Target: maximum zone-centre phonon frequency without LO shift of Sb2Te3 (R-3m) equal to 178 cm⁻¹ ± 1 cm⁻¹, varying the biaxial strain in the (0001) plane. Method: MACE-MPA-0+D3(BJ), run in MACE. Calculations are available only at the following settings: -4.5, -3, -1.5 and 0 %.

The search begins at 0 %, where the value obtained is 174 cm⁻¹. With -3 %, the next run gives 182 cm⁻¹. This setting was chosen because the first run, made at the outermost available setting, gave a value below the target, which leaves settings on one side only. Assuming a straight line through the last two results, the target lies near -1.5 %. The run is made at the closest available setting, -1.5 %, and gives 178 cm⁻¹. The result lies within the tolerance, so the search ends here.

The table gives every run in order of execution.

```
strain (%)	max. phonon at Γ, no LO shift (cm⁻¹)
0	174
-3	182
-1.5	178
```